We search 14 crystals that contain gallium for a maximum zone-centre phonon frequency without LO shift of 671 cm⁻¹, within 20 cm⁻¹, and calculate the maximum zone-centre phonon frequency without LO shift for one candidate at a time with PBEsol in the unnamed code. From earlier calculations, I already know the mean nearest-neighbour distance of every candidate:

| candidate | structure | mean nearest-neighbour distance (Å) |
|---|---|---|
| GaIn4P5 | R3m | 2.49 |
| Al2Ga3InAs6 | P31m | 2.46 |
| GaRh5P | P4/mmm | 2.45 |
| Al2GaInSb4 | P3m1 | 2.68 |
| GaIn4AsP4 | R3m | 2.50 |
| Ga3PO7 | R3m | 1.72 |
| LiGaSiSe4 | I-4 | 2.34 |
| Ta2GaC | R3m | 2.32 |
| Ga2In2Sb3As | Cm | 2.60 |
| Ga4SbAs2P | R3m | 2.44 |
| Ga4C3 | R-3m | 2.01 |
| Al2Ga4P3N3 | P3m1 | 2.06 |
| Ga2InAs2P | P3m1 | 2.44 |
| AlGaIn4P6 | Cm | 2.46 |

For crystals that contain gallium, earlier results link a larger mean nearest-neighbour distance to a lower maximum zone-centre phonon frequency without LO shift in most cases, and this guides the choice.

The search opens with Al2GaInSb4, which gives 316 cm⁻¹. Since the last value is too low, the next candidate is LiGaSiSe4, with a smaller mean nearest-neighbour distance of 2.34 Å. We obtain 425 cm⁻¹. With the result below the target, we turn to a smaller mean nearest-neighbour distance. The candidate Al2Ga4P3N3 has a mean nearest-neighbour distance of 2.06 Å and gives 696 cm⁻¹. Because the result is too high, we move to a larger mean nearest-neighbour distance and choose Ta2GaC (2.32 Å). Its result is 678 cm⁻¹. That is close enough to 671 cm⁻¹, and the search ends with this crystal.